# Determination of the pressure that yields a target volume per atom in Si3Ge2SnC2 (Cm)

This study seeks the pressure that brings the volume per atom of Si3Ge2SnC2 (Cm) to 15.213 Å³, within 0.040 Å³, by means of r2SCAN calculations with VASP. The set of settings at which runs were possible comprises 0, 1.5, 3 and 6 GPa and no others.

The search starts at 0 GPa and returns 16.065 Å³. The current value is too high. As pressure lowers the volume per atom, the appropriate next setting is 1.5 GPa, for which the calculation returned 15.827 Å³.

A linear estimate based on the last two runs places the target near 5.4 GPa. The closest available setting is 6 GPa, which yields 15.235 Å³. This falls within the tolerance, and the search is accordingly concluded.